Among 10 crystals of three elements, one with a transverse speed of sound of 3.2 km/s within 0.1 km/s is sought. PET-OMat-S calculations in UPET, one candidate at a time.

Each candidate's volume per atom is already known from earlier calculations:

| candidate | structure | volume per atom (Å³) |
|---|---|---|
| Fe2Co3Pt3 | P4mm | 13.0 |
| Cd2SeS | P3m1 | 28.0 |
| ZnNi3C | Pm-3m | 10.6 |
| Nb3WO8 | Pmmm | 12.3 |
| Ga2InBi3 | I-4m2 | 36.0 |
| ZrCo3P2 | P6/mmm | 12.5 |
| TaIrSn | half-Heusler | 20.1 |
| K2CdCl4 | I4/mmm | 31.4 |
| NbPdSi2 | Pmma | 15.3 |
| Ta2PtW | P4/mmm | 17.0 |

The search is guided by earlier results for crystals of three elements: where the volume per atom is larger, the transverse speed of sound is mostly lower.

The first candidate, NbPdSi2, gives 2.8 km/s. Below the target, so a smaller volume per atom is tried next. Nb3WO8, at 12.3 Å³, gives 3.6 km/s. A straight line through the last two results puts the target at a volume per atom of about 13.8 Å³. Nearest among those left is Fe2Co3Pt3 (13.0 Å³), giving 2.5 km/s. Since the target is undershot, the next candidate is ZrCo3P2, whose volume per atom is smaller at 12.5 Å³, and it returns 3.2 km/s. Match found after four runs: this crystal meets 3.2 km/s within tolerance.